The aim was to find the strain along [001] under uniaxial stress that brings the volume per atom of TaW2 (Fmmm) to 16.709 Å³, within 0.010 Å³. I calculated it with MACE-MPA-0 in MACE. My runs can be set up at -2.4, -1.2, 0, +1.2 and +2.4 % and nowhere else.

I started at 0 %, which gives 16.767 Å³. The current value is too high. From physics, stretching a crystal usually gives it more volume. The next setting is therefore -1.2 %, and there the value is 16.704 Å³. I accepted this value, since it lies within the tolerance, and made no further runs.